Matching a target band gap among crystals of space group Cm

The question is which of 15 crystals of space group Cm has a band gap of 0.457 eV, within 0.080 eV. To answer it, the band gap is calculated with vdW-DF-cx in SIESTA, one candidate after the other. The structures used here come from an earlier relaxation with PBE. The table below lists the mean atomic mass of each candidate, which is already known.

| candidate | mean atomic mass (u) |
|---|---|
| GaInAs2 | 83.6 |
| Sc2AlGaB2N6 | 24.4 |
| GaIn3N4 | 58.8 |
| Sc2Al2InN5 | 32.9 |
| GaIn3Sb4 | 112.7 |
| GaIn3P4 | 67.3 |
| AlIn4As4P | 81.7 |
| Ge2Sb2Te5 | 114.1 |
| MgZn4CdO6 | 41.2 |
| Si6GeSn | 45.0 |
| Mg2SiSnO6 | 29.1 |
| GaIn4As4P | 86.0 |
| ScAl2GaB2N6 | 22.9 |
| Sc2AlGaInN5 | 37.1 |
| Mg2TiSiO6 | 22.1 |

Within crystals of space group Cm, those with a higher mean atomic mass have mostly shown a smaller band gap in earlier results, and this guides the search. For Mg2SiSnO6, the first candidate, the calculated band gap is 2.274 eV. Since the value is too high, we turn to GaInAs2, with a higher mean atomic mass of 83.6 u. The result is 0.000 eV. Next comes GaIn3P4, whose mean atomic mass of 67.3 u is closest to the linear estimate of 72.6 u. Its result is 0.477 eV. This is the crystal that was sought, and no further candidates need to be checked.